Goal: find, among 13 crystals that contain selenium, a crystal whose minimum direct gap is 2.77 eV give or take 0.10 eV. Method: mBJ, code: VASP, one crystal per run. We did not relax the structures again here. They come from an earlier relaxation with r2SCAN. We have the mean atomic mass for all candidates in hand. Here it is.

\begin{tabular}{lrr}
\hline
candidate & structure & mean atomic mass (u) \\
\hline
Re2MoSe4 & P1 & 112.0 \\
Al3GaSe6 & Cm & 62.4 \\
Sc2GeTe3Se & Imm2 & 89.2 \\
ZrHf2SnSe8 & I-42m & 99.9 \\
Mg3TeSe2 & P3m1 & 59.7 \\
MgSe & zinc blende & 51.6 \\
Ge2SnTe2Se & Cm & 99.7 \\
ZnAu2GeTe2Se2 & P1 & 118.1 \\
In2CdSe4 & P-42m & 94.0 \\
Zn2Hg2SeS3 & P3m1 & 88.4 \\
MgSe & rock salt & 51.6 \\
InCuSe2 & I-42d & 84.1 \\
Cd2HgTe2Se & P3m1 & 126.6 \\
\hline
\end{tabular}

For crystals that contain selenium, earlier results show a minimum direct gap that is mostly smaller where the mean atomic mass is higher. We let this guide which candidate to try. The first candidate is Ge2SnTe2Se. Its minimum direct gap comes out as 0.69 eV. That is too low, so next we take a crystal with a lower mean atomic mass: MgSe (zinc blende), whose mean atomic mass is 51.6 u. It gives 4.02 eV. A straight line through the last two results puts the target at a mean atomic mass of about 69.7 u. Of the candidates left, Al3GaSe6 comes nearest (62.4 u), and it gives 1.75 eV. Fitting a straight line to the last two results gives an estimated mean atomic mass of 57.5 u. Mg3TeSe2, at 59.7 u, is the best match left. It yields 2.82 eV. That is close enough to 2.77 eV, and this crystal is the one we were after.